## Tuning the minimum direct gap of MgZn2CdTe4 (Pmm2) by strain along [010] under uniaxial stress

Using GPAW 26.7.0 with HSE06@PBE, we change the strain along [010] under uniaxial stress for MgZn2CdTe4 (Pmm2) until its minimum direct gap lies within 0.01 eV of 1.71 eV. The calculations use structures relaxed previously with PBE. The available settings are 0, +1.5, +3 and +4.5 %, and no others.

At +1.5 %, the first result is 1.81 eV. Since one run cannot tell which way lowers the value, the next run is at +4.5 %, giving 1.69 eV.

The target falls between the values at +1.5 % and +4.5 %. The run at +3 %, between the two, gives 1.75 eV. The target 1.71 eV is bracketed by the neighbouring settings +3 % and +4.5 %, but neither result is close enough, so the search stops without a hit. +4.5 % is closest at 1.69 eV. Interpolating linearly yields about +4.0 %.

The table lists all runs described above in the order in which they were made.

```
strain (%)  minimum direct gap (eV)
1.5                            1.81
4.5                            1.69
3                              1.75
```